From 12 crystals that contain strontium, a crystal with a maximum zone-centre phonon frequency without LO shift of 772.9 cm⁻¹, within 20.0 cm⁻¹, was sought. Each candidate was calculated individually with MACE-MPA-0 in MACE.

Previously calculated values of the bulk modulus for the candidates are summarised below.

| candidate | bulk modulus (GPa) |
|---|---|
| SrSc4PbO8 (Amm2) | 129.33 |
| Sr2ZrPbO6 (P4/m) | 125.52 |
| SrZn2SbAs (P3m1) | 47.50 |
| Sr2TaInO6 (P4/mmm) | 147.13 |
| SrSi2Sn2 (P-3m1) | 42.81 |
| Sr2AlBiO6 (P4/mmm) | 126.93 |
| SrRu2PbO6 (Amm2) | 123.38 |
| SrAl2PbO6 (P4/mmm) | 128.95 |
| Sr3VMoO7 (I4mm) | 131.91 |
| Sr2AlO4 (I4/mmm) | 101.05 |
| BaSrGa4 (Pmmm) | 35.69 |
| Ba2SrRuO6 (R-3) | 96.20 |

Among crystals that contain strontium, earlier results showed that the maximum zone-centre phonon frequency without LO shift was mostly higher where the bulk modulus was higher, and candidates were chosen accordingly. The first candidate was SrRu2PbO6, for which the maximum zone-centre phonon frequency without LO shift came out as 511.1 cm⁻¹. Since the value fell short of the target, the next candidate had a higher bulk modulus. This was Sr2TaInO6 (147.13 GPa), which gave 776.9 cm⁻¹. This matched the target of 772.9 cm⁻¹ within the tolerance, so this crystal was the one being looked for.